For Ga2In6Te7S (Amm2), the volume per atom should reach 30.395 Å³, within 0.200 Å³. The task is to find the pressure at which this happens. Each run is a PBE calculation in Quantum ESPRESSO. Results can be computed for 0, 1, 2 and 3 GPa, but not for any other setting.

I started at 0 GPa. This gives 31.727 Å³. So far the result is too high. Since pressure lowers the volume per atom, the next setting should be 2 GPa. The run with 2 GPa gives 29.078 Å³.

A straight line through the last two runs reaches the target at about 1.0 GPa. The nearest available setting is 1 GPa. It gives 30.275 Å³. This is within the tolerance. The search is complete.